The aim is to find, among 12 crystals of space group Pm that contain nitrogen, one with a band gap of 1.85 eV (tolerance 0.10 eV). Each candidate is calculated in turn with LDA in CP2K.

For guidance, the known mean atomic mass of every candidate is listed below.

| candidate | mean atomic mass (u) |
|---|---|
| ScAlIn2N4 | 44.7 |
| Zr3Si3N8 | 33.6 |
| Ge2SiN4 | 32.8 |
| MgScGaSnN4 | 39.2 |
| Al2GaAsN4 | 31.8 |
| Zr2Si2GeSnN8 | 38.7 |
| YMgGaSnN4 | 44.7 |
| SiGe4SnN8 | 39.2 |
| AlGaIn2AsN3 | 55.4 |
| Zn3Al2Si3N8 | 27.9 |
| GaInAsN | 68.4 |
| AlIn3AsN3 | 61.0 |

The choice is guided by earlier results for crystals of space group Pm that contain nitrogen, where a higher mean atomic mass mostly came with a smaller band gap.

GaInAsN first: 0.00 eV.

That is below target. Next is YMgGaSnN4, with a lower mean atomic mass of 44.7 u. Result: 1.00 eV.

Since the value is too low, a lower mean atomic mass is needed. Zr3Si3N8, with 33.6 u, gives 1.85 eV.

That is close enough to 1.85 eV to be within the tolerance, so this crystal is the one sought.